Among 13 crystals of space group Pm, we seek a crystal whose mean nearest-neighbour distance equals 2.56 Å to within 0.03 Å. Candidates are calculated one after the other with PBEsol, using the unnamed plane-wave code.

Known values of the mean atomic mass for the candidates are as follows.

| candidate | mean atomic mass (u) |
|---|---|
| GeSn2N4 | 52.3 |
| Cr2Pd3Pt5 | 139.9 |
| HfTiSiGeO8 | 37.9 |
| Ga7BAs8 | 68.6 |
| Ta3NbSe10 | 101.8 |
| TiTa2CN2 | 75.0 |
| AlGaIn2P4 | 56.3 |
| Ge2TeSe | 88.0 |
| NiPd3Si3Ge | 66.9 |
| ZrHf3Si2C2 | 88.4 |
| Sc3B5AsP7 | 30.0 |
| CoNi2RuGe4 | 71.0 |
| FeCo3B4 | 34.5 |

For crystals of space group Pm, previous calculations indicate that the mean nearest-neighbour distance is mostly larger where the mean atomic mass is higher. The candidates are selected on this basis.

Starting with FeCo3B4, one obtains 1.96 Å. Being below the target, the result points to a crystal with a higher mean atomic mass. For Ta3NbSe10, with 101.8 u, the calculation gives 2.38 Å. The last two results, connected by a straight line, point to a mean atomic mass of about 130.6 u. The next candidate is therefore Cr2Pd3Pt5, whose mean atomic mass of 139.9 u is closest. Its result is 2.70 Å. The three runs made did not yield the wanted crystal. Its mean atomic mass is expected to lie between 101.8 u and 139.9 u, an estimate based on the results so far and on the rule that directed the search. Every untried candidate lies outside this interval. The closest value obtained was 2.70 Å, for Cr2Pd3Pt5.